Which of 11 crystals of space group R3m has a minimum direct gap of 3.58 eV, within 0.04 eV? We calculate the minimum direct gap with PBE in SIESTA 5.4.2, one candidate at a time. The structures were not relaxed with the method used for these calculations. They come from an earlier relaxation with LDA. We already have the mean atomic mass for each crystal, as follows.

| candidate | mean atomic mass (u) |
|---|---|
| ZrHfNi2Sn2 | 104.1 |
| HgPbS2 | 118.0 |
| AlGa4As3P2 | 59.3 |
| ScInCdO4 | 48.0 |
| ScZnAlO4 | 28.8 |
| GaAlSb2 | 85.1 |
| Ga2AsP | 61.3 |
| MgPbS2 | 73.9 |
| InGaZnO4 | 44.8 |
| ZnCdTe2 | 108.2 |
| AlIn4As2P3 | 72.9 |

Among crystals of space group R3m, a higher mean atomic mass has mostly gone with a smaller minimum direct gap in earlier results. This guides which candidate to try next.

First, HgPbS2 is calculated, with a result of 1.29 eV.

Because the last result is too low, the next choice is ScZnAlO4, a crystal with a lower mean atomic mass (28.8 u). It gives 3.57 eV.

With this result inside the tolerance, the search stops here, after two runs.